# Finding the isotropic strain that gives Se (P3_121) a chosen band gap

For Se (P3_121), the band gap should reach 0.90 eV, within 0.02 eV. The task is to find the isotropic strain at which this happens. Each run is a PBE calculation in the unnamed code. The set of possible settings is -1.55, -1.02, -0.33, 0, +0.66, +2.86, +4.46 and +4.95 %, and no others can be run.

The search begins at 0 %. Here the result is 1.04 eV. The first result is too high. It is not yet clear which way to go. To find out, a run at -0.33 % follows. It gives 1.05 eV. Following a straight line through the last two points, the target lies near +4.62 %. The next run is therefore at +4.46 %. It gives 0.79 eV. A linear estimate from the last two runs puts the target near +2.43 %. The closest setting I can use is +2.86 %. The result there is 0.89 eV. This meets the target of 0.90 eV. The answer is +2.86 %, with 0.89 eV. It took four runs in total.